The task is to find, among 9 crystals that contain yttrium, a crystal whose bulk modulus is 174.98 GPa, with a tolerance of 4.00 GPa. Each candidate is calculated in turn using PET-OMAD-S in UPET. Previous calculations provide the mean nearest-neighbour distance of each candidate, and the table below gathers them together.

```
candidate	structure	mean nearest-neighbour distance (Å)
Y2Sc3In3N8	Cmm2	2.2568
Y2Sc6AlInN10	P1	2.1771
Y3TiN4	Pm-3m	2.3556
YAl2Si2	P-3m1	2.5782
Y2Sc2InN5	C2/m	2.2748
YSi2	P6/mmm	2.5809
Y3ScS4	Pm-3m	2.6971
YTaO4	P2/c	1.9748
Y2Sc3GaN6	R3	2.0861
```

The choice is guided by earlier results for crystals that contain yttrium, in which those with a larger mean nearest-neighbour distance mostly have a lower bulk modulus.

First, Y2Sc6AlInN10 is calculated, giving 182.29 GPa.

As the result lies above the target, the next choice is Y2Sc2InN5, with a larger mean nearest-neighbour distance of 2.2748 Å. It gives 171.15 GPa.

This crystal meets the requirement, and the search is complete.